Finding the biaxial strain in the (001) plane that gives ZnCdCu4Sn2S8 (C2) the wanted band gap

The question is simple to state: what biaxial strain in the (001) plane gives ZnCdCu4Sn2S8 (C2) a band gap of 0.355 eV, to within 0.006 eV? Calculations with r2SCAN in VASP 6.6.1 provide the answer. For this question, I am limited to -2, -1, 0, +1 and +2 %.

The first run, at 0 %, gives 0.389 eV. That is too high, and a single run does not tell me which way to go, so I make a second run at -2 %. It gives 0.414 eV. The linear estimate from the last two runs puts the target at about +2.7 %. The nearest setting I can use is +2 %, and there I get 0.285 eV. The target lies between the results at 0 % and +2 %, so I try +1 %, which lies between them. It gives 0.355 eV. This is within the tolerance, so the search ends here.

For reference, here are all the runs from this section, in the order I carried them out.

| strain (%) | band gap (eV) |
|---|---|
| 0 | 0.389 |
| -2 | 0.414 |
| 2 | 0.285 |
| 1 | 0.355 |